At which share of Pt replaced by Pd does the bulk modulus of Pt (fcc) reach 169.0 GPa, within 4.0 GPa? We answer this with PBE calculations in VASP. Settings available for runs: 0, 25, 50, 75 and 100 %. Intermediate values are not covered.

The first run, at 75 %, gives 189.2 GPa.

That is too high, and one run does not show which way to go, so a second run is made at 50 %. It gives 210.3 GPa.

A straight line through the two latest runs hits the target near 99 %, so the next run is at 100 %. It gives 168.7 GPa.

This matches the target of 169.0 GPa within tolerance. The search stops after three runs.

The following table gives every run from this page in the order it was made.

```
share replaced (%)  bulk modulus (GPa)
75                               189.2
50                               210.3
100                              168.7
```